Which of these 11 single layers has an electron affinity of 2.3 eV, within 0.1 eV? I calculate the electron affinity one candidate at a time, with PBEsol in PySCF 2.15.1. Structural relaxation was done separately, with PBE. Each candidate's band gap, taken from earlier calculations, is shown below.

```
candidate,band gap (eV)
In4Te2SeS,1.16
Al3BN4,3.13
Ga2In2Te2SeS,1.14
GaN,2.11
WMoSe4,1.48
Pb3Br4Cl2,2.78
CdHgBr4,2.27
Hf3SeS5,1.04
SiSeS,2.84
SiS2,3.28
Mo3Se2S4,1.60
```

I rely on a trend seen in earlier results for single layers: a larger band gap usually means a smaller electron affinity.

I start with GaN. Its electron affinity comes out at 3.3 eV. The result is above the target, so the next pick has a larger band gap. That is Al3BN4, with 3.13 eV, and it gives 2.3 eV. That is the crystal sought. I needed two runs to find it.